Which of the point defects in crystals that contain oxygen has the wanted change in volume per atom

Using SevenNet 0.13.0 with SevenNet-0, we calculate the change in volume per atom of 11 point defects in crystals that contain oxygen one at a time, until one reaches 3.563 % within 0.300 %.

From earlier calculations, the distance to the site's neighbours of each candidate is already known. The values are listed below.

| candidate | crystal structure | defect | mean distance to neighbours (Å) |
|---|---|---|---|
| ZnIn4CdO8 | F-43m | Cl-doped, cell of 28 atoms | 2.6287 |
| Si3GeO8 | C2 | B-doped, cell of 24 atoms | 1.4554 |
| AlInO3 | R32 | 25% Cd | 2.3228 |
| MgZn4O5 | Imm2 | 25% Fe | 2.0465 |
| SrRu2O6 | P-31m | N-doped, cell of 27 atoms | 1.7945 |
| Ba2I2O | Ibam | Cl-doped, cell of 50 atoms | 3.0187 |
| ScInSi2O7 | C2 | 4.76% N | 1.6896 |
| Al4GeO8 | C2/m | Cd-doped, cell of 26 atoms | 2.2335 |
| Ca2PtO4 | Pbam | N-doped, cell of 28 atoms | 2.0403 |
| CdAl2O4 | spinel | Tl-doped, cell of 28 atoms | 2.1822 |
| LiNbO3 | R3c | Ag-doped, cell of 40 atoms | 2.4737 |

Earlier results for point defects in crystals that contain oxygen show that those with a larger distance to the site's neighbours mostly have a larger change in volume per atom. We use this to guide the choice of candidates.

We start the search with N-doped SrRu2O6 and obtain -0.577 %. Since the value is too low, the next candidate should have a larger distance to the site's neighbours. We take AlInO3 with 25% Cd, with 2.3228 Å, which gives 6.790 %. From a linear estimate based on the last two runs, the target should lie at a distance to the site's neighbours near 2.0914 Å. The closest candidate left is MgZn4O5 with 25% Fe, with 2.0465 Å. Its result is 1.368 %. The last two results give a linear estimate. The target should lie at a distance to the site's neighbours of about 2.1584 Å. Among those left, Tl-doped CdAl2O4 is closest at 2.1822 Å. It yields 1.408 %. The result is below the target. We therefore choose a candidate with a larger distance to the site's neighbours, namely Cd-doped Al4GeO8 at 2.2335 Å, and obtain 6.232 %. So the search ends without a match. Taking the results so far together with the rule that guided the search, the crystal we want should have a distance to the site's neighbours between 2.1822 Å and 2.2335 Å, yet none of the candidates we have not tried falls in that range. The closest we came was Tl-doped CdAl2O4, at 1.408 %.